At what biaxial strain in the (001) plane does the density of In6SbAs4P (Pm) come to 5.083 g/cm³? A result within 0.020 g/cm³ is accepted, and each run is made with PBE in VASP 6.6.1. It is assumed that runs are possible at -2, -1, 0, +1 and +2 % and at no other settings.

First, the calculation is carried out at -1 %. The result is 5.311 g/cm³. It is known that stretching a crystal usually lowers its density. With the current value too high, the setting is therefore moved to 0 %, and 5.235 g/cm³ is obtained. Drawing a straight line through the two most recent results places the target at about +2.0 %. The calculation is carried out at +2 %, the setting closest to this, giving 5.087 g/cm³. The required value, 5.083 g/cm³, is reproduced within the tolerance, and the search is concluded.